# Tuning the in-plane stress of SiGe2Pb (P3m1) by biaxial strain in the (0001) plane

The aim was to find the biaxial strain in the (0001) plane at which the in-plane stress of SiGe2Pb (P3m1) came to 0.81 GPa, within 0.20 GPa. The runs used PBE in GPAW. Only a fixed set of settings was available for the simulations: -1.5, -0.75, +0.75 and +1.5 %.

The search began at +1.5 %, which gave 1.47 GPa.

The value so far was too high. Since more stretching needs more tensile stress, the next run used -0.75 %, which gave -0.82 GPa.

According to a linear estimate from the last two points, the target lay at about +0.85 %. The run at +0.75 %, the nearest setting, gave 0.77 GPa.

This matched 0.81 GPa closely enough, and the search was complete.

The table that follows records all the runs in the order they took place.

| strain (%) | in-plane stress (GPa) |
|---|---|
| 1.5 | 1.47 |
| -0.75 | -0.82 |
| 0.75 | 0.77 |